## Selection of a crystal with a chosen volume per atom from crystals of space group Cc

The search concerns 12 crystals of space group Cc. The aim is to find one with a volume per atom of 18.32 Å³ ± 0.30 Å³, calculating the candidates one at a time with PBE+U in VASP.

The mean atomic mass of each candidate is already known and is listed below.

| candidate | mean atomic mass (u) |
|---|---|
| SrCoAgF6 | 40.9 |
| LiCo2C2O7 | 21.7 |
| KNiGeO4 | 33.5 |
| MgV4NiO8 | 29.6 |
| ZnCdFeF6 | 38.6 |
| SrV2GeO6 | 35.8 |
| Ba4MnCoO6 | 63.3 |
| Li2Fe3SbO8 | 30.8 |
| MnAl2Fe2O7 | 27.7 |
| KNa5NiO4 | 25.2 |
| Ba4MnFeO6 | 63.0 |
| Li2NbCr3O8 | 27.9 |

For crystals of space group Cc, earlier results indicate that the volume per atom is mostly larger where the mean atomic mass is higher. This serves as a guide. The search starts with SrCoAgF6, which gives 16.02 Å³. Since the value is too low, the search moves to a higher mean atomic mass. Ba4MnFeO6, with 63.0 u, gives 18.22 Å³. The calculation for Ba4MnFeO6 gives 18.22 Å³, which meets the target.